Goal: among 13 crystals that contain germanium, find one with a minimum direct gap of 1.214 eV within 0.200 eV. Each candidate is calculated in turn with PBE using Quantum ESPRESSO. Before the calculations, each structure was relaxed with r2SCAN. Known values of mean atomic mass for the candidates are as follows.

| candidate | mean atomic mass (u) |
|---|---|
| GeSnSeS (R3m) | 76 |
| ZrGe5N8 (R-3m) | 40 |
| SiGe5 (P3m1) | 65 |
| HfTi2GeO8 (P2) | 40 |
| ZrSiGe2O8 (Cmmm) | 33 |
| HfSi2GeO8 (Pmmm) | 36 |
| SiGeAs2O (P2_1) | 53 |
| SiGeN2O (Cc) | 29 |
| SiGeO4 (P-6m2) | 27 |
| HfGeO4 (P-6m2) | 53 |
| Ge3N4 (P6_3/m) | 39 |
| CdGe2SnO7 (C2) | 44 |
| K2Hg3Ge2S8 (C2) | 72 |

Among crystals that contain germanium, earlier results show that a higher mean atomic mass mostly goes with a smaller minimum direct gap, and the choice follows this.

1. A first calculation, for ZrSiGe2O8, returns 2.268 eV.
2. With the value too high, CdGe2SnO7 is tried next for its higher mean atomic mass of 44 u. Result: 2.139 eV.
3. Too high. Turning to a higher mean atomic mass, the next candidate is SiGeAs2O (53 u), which gives 1.198 eV.

This crystal is the one sought, matching 1.214 eV. The search ends after three runs.